The aim is the strain along [010] under uniaxial stress at which the transverse strain of SbSeI (Pnma) comes to -0.11 %, within 0.03 %. The runs use r2SCAN+D3(BJ) in VASP 6.6.1. The accessible settings are limited to -1, -0.5, +0.5 and +1 %.

Run one, at -0.5 %: 0.13 %. The value so far is too high. Since a crystal that is stretched in one direction usually shrinks across it, the next run uses +1 %, which gives -0.26 %. A straight line through the last two runs reaches the target at about +0.42 %. The nearest available setting, +0.5 %, gives -0.13 %. The result lies close enough to -0.11 %, within the tolerance, and the search is complete.